Which of 14 crystals of space group Cm has a transverse speed of sound of 2.7 km/s, within 0.1 km/s? We calculate the transverse speed of sound with PET-OMat-S in UPET, one candidate at a time. The table below lists the mean nearest-neighbour distance of each candidate, taken from earlier calculations.

\begin{tabular}{lr}
\hline
candidate & mean nearest-neighbour distance (Å) \\
\hline
Nb3Te5Se & 2.727 \\
Zn2Cd3Te2Se2S & 2.570 \\
Ta3Si5Ge & 2.693 \\
Ge5SnTe4Se2 & 2.759 \\
Ni3CuSn2Bi & 2.573 \\
TaCo3Cu2 & 2.469 \\
AlInTlAs3 & 2.559 \\
Co3NiRuSi10 & 2.308 \\
Si4Ge4SnPbC2 & 2.241 \\
Zn5Te2Se2S & 2.477 \\
HfCrAs4 & 2.590 \\
Zr7HfC5N3 & 2.313 \\
NbWAs2P2 & 2.536 \\
Sc5AlInN7 & 2.198 \\
\hline
\end{tabular}

A useful pattern from earlier results: among crystals of space group Cm, a larger mean nearest-neighbour distance mostly comes with a lower transverse speed of sound. We will use this as a guide. The first candidate is Ge5SnTe4Se2, and its transverse speed of sound comes out as 1.8 km/s. The result is below the target. Following the rule of thumb, we move to a smaller mean nearest-neighbour distance and choose HfCrAs4 (2.590 Å), which gives 2.7 km/s. This is within the tolerance of the target, so this crystal is the one we were looking for.